At which pressure does the density of SiO2 (P6_222) come to 2.460 g/cm³, to within 0.008 g/cm³? Calculations with CHGNet 0.3.0 in the chgnet package are used to find out. Only the settings 0, 2, 4 and 6 GPa can be run.

A first calculation at 0 GPa yields 2.366 g/cm³. The current result is too low. Since pressure raises the density, the next run uses 2 GPa, on the side this indicates. It gives 2.403 g/cm³. A straight line through the last two points meets the target at about 5.1 GPa, so the next run is at 6 GPa, the nearest available setting. It gives 2.480 g/cm³. With the target between the values at 2 GPa and 6 GPa, the next setting is 4 GPa. The result is 2.442 g/cm³. No setting satisfies the tolerance. The neighbouring settings 4 GPa and 6 GPa bracket the target of 2.460 g/cm³, and of these 4 GPa comes closest, with 2.442 g/cm³. Interpolating linearly between them places 2.460 g/cm³ at about 4.9 GPa.